### Searching crystals of space group Imm2 for a given minimum direct gap

We seek, among 12 crystals of space group Imm2, one with a minimum direct gap of 2.31 eV (tolerance 0.10 eV). Candidates are calculated one by one with PBEsol in Quantum ESPRESSO.

For reference, earlier calculations provide the mean nearest-neighbour distance of every candidate:

| candidate | mean nearest-neighbour distance (Å) |
|---|---|
| LaScInN3 | 2.22 |
| LaYAl2O6 | 1.98 |
| Zn3Hg2SeS4 | 2.38 |
| Al2Ga3Sb3As2 | 2.52 |
| Zr2SiGeO8 | 1.86 |
| Sr2Ca2Sb2O | 2.75 |
| GaB2N3 | 1.62 |
| ScAlGaN3 | 2.07 |
| Sc2Al2GaP5 | 2.40 |
| Al2In3P5 | 2.42 |
| YScInN3 | 2.28 |
| Mg2Hg3Te5 | 2.80 |

For crystals of space group Imm2, earlier results show the minimum direct gap is mostly smaller where the mean nearest-neighbour distance is larger. That points the way. The calculation for ScAlGaN3, taken first, gives 2.02 eV. The result is too low, so a crystal with a smaller mean nearest-neighbour distance comes next: Zr2SiGeO8, with a mean nearest-neighbour distance of 1.86 Å. It gives 2.33 eV. The target of 2.31 eV is met by Zr2SiGeO8 (2.33 eV), after two runs.